Target band gap within a group of crystals that contain boron

This entry searches 12 crystals that contain boron for one with a band gap of 5.675 eV, within 0.200 eV. Candidates are calculated one by one with BLYP in Quantum ESPRESSO. Relaxation of the structures was done earlier, with PBEsol. The mean atomic mass of each candidate is already known:

| candidate | mean atomic mass (u) |
|---|---|
| Fe2MoB4 (Immm) | 36 |
| FeNiB2 (Pmn2_1) | 34 |
| ScIn3B2N6 (Cm) | 41 |
| B2PN (Pmc2_1) | 17 |
| Fe3CoB4 (Pm) | 34 |
| BN (wurtzite) | 12 |
| Fe3PtB4 (Pm) | 51 |
| BP (wurtzite) | 21 |
| CrB2 (P6/mmm) | 25 |
| AgBO2 (P2_1/c) | 38 |
| LiBO2 (P2_1/c) | 12 |
| BAsO4 (I-4) | 25 |

For crystals that contain boron, earlier results indicate that the band gap is mostly smaller where the mean atomic mass is higher. The search uses this to decide which candidate to try.

1. Starting with Fe3PtB4 gives a band gap of 0.000 eV.
2. The result is below the target. BP has a lower mean atomic mass (21 u) and is tried next. It gives 1.317 eV.
3. Too low, so the search moves to a lower mean atomic mass. BN has 12 u and gives 5.543 eV.

This is the crystal searched for. The search ends.